**Finding the biaxial strain in the (0001) plane that gives GaBN2 (P3m1) the wanted strain normal to the plane**

The question is at which biaxial strain in the (0001) plane the strain normal to the plane of GaBN2 (P3m1) reaches -0.784 %, within 0.080 %. We answer it with MACE-MPA-0 calculations in MACE 0.3.16. We can only run the calculation at a fixed set of settings, namely -2, -1, +1 and +2 %.

We start at -1 % and get 0.389 %.

The value so far is too high. We know that a crystal that is stretched in a plane usually gets thinner across it, so the next setting should lie on the side that corrects this. That points to +2 %, which gives -0.810 %. This result is within the tolerance, which ends the search.